At which biaxial strain in the (001) plane does the minimum direct gap of Si2Ge (I-4m2) come to 0.531 eV, within 0.004 eV? We answered this with PBEsol calculations in GPAW. Only -1, -0.5, 0, +0.5 and +1 % are available as settings for the runs.

The first run, at -1 %, gives 0.544 eV.

An extreme setting was tried first. It gave a value that was too high, which left settings on one side only. The second run, with 0 %, gave 0.504 eV.

A straight line through the last two runs reaches the target at about -0.68 %. The nearest available setting is -0.5 %, which gives 0.524 eV.

The search ended without a setting that meets the tolerance. The results for the neighbouring settings -1 % and -0.5 % bracket the target of 0.531 eV, yet both miss it. -0.5 % comes closest, at 0.524 eV. A linear fit between the two points crosses the target at about -0.68 %.